For CdF2 (fluorite), the biaxial strain in the (001) plane is varied until the mean nearest-neighbour distance comes within 0.0010 Å of 2.3285 Å. All runs use PBEsol in GPAW. Calculations can be run at 0, +0.75, +1.5 and +2.25 % and at no other settings.

Starting at +0.75 % gives a value of 2.3353 Å.

The last result was too high. The choice of the next setting follows from the fact that stretching a crystal usually moves its atoms apart. That setting is 0 %. It yields 2.3281 Å. This is within the tolerance of the target. The search ends.